A minimum direct gap of 2.503 eV, to within 0.200 eV, is sought among 11 crystals that contain phosphorus. One candidate at a time is calculated with PBEsol in CP2K. The table below lists the candidates together with their mean nearest-neighbour distance, as obtained in earlier calculations.

```
candidate           mean nearest-neighbour distance (Å)
Zn2PHO5 (P-1)                                     1.526
AlBPN (P3m1)                                      1.773
Ca6AsPCl6 (P4/mmm)                                2.826
Ca3P2 (P-3m1)                                     2.876
B2AsP (P3m1)                                      1.992
Sr4P2O (I4/mmm)                                   2.688
GaInP2 (P3m1)                                     2.421
Ga2InAsP2 (I-4m2)                                 2.428
YPO4 (I4_1/amd)                                   1.681
LuPO4 (I4_1/amd)                                  1.673
Al3Ga2InP6 (Cm)                                   2.381
```

Among crystals that contain phosphorus, those with a larger mean nearest-neighbour distance have mostly been found to have a smaller minimum direct gap. The choice is guided accordingly.

Starting with Sr4P2O, the result is 1.253 eV. As the value lies below the target, Al3Ga2InP6 is selected, having a smaller mean nearest-neighbour distance of 2.381 Å. It gives 1.634 eV. By a straight line through the last two points, the target lies near a mean nearest-neighbour distance of 1.681 Å. YPO4, with 1.681 Å, comes closest and gives 5.841 eV. The value exceeds the target. Next, B2AsP is chosen for its larger mean nearest-neighbour distance (1.992 Å), and 2.369 eV is obtained. This crystal is accordingly taken as the one that was looked for, and no further crystals are examined.